Finding the biaxial strain in the (001) plane that gives La2Ti2O7 (Fd-3m) a target mean nearest-neighbour distance

The target here is a mean nearest-neighbour distance of 2.059 Å for La2Ti2O7 (Fd-3m), accepted within 0.001 Å. Runs at different values of the biaxial strain in the (001) plane are calculated with PET-OMAD-S in UPET until one meets it. No run can be made at settings other than 0, +1, +2 and +3 %.

Starting at 0 %, the calculation returns 2.045 Å. Because stretching a crystal usually moves its atoms apart, and the value so far is too low, the workflow moves to +2 %. This run gives 2.059 Å. This value matches 2.059 Å within the tolerance, which ends the search.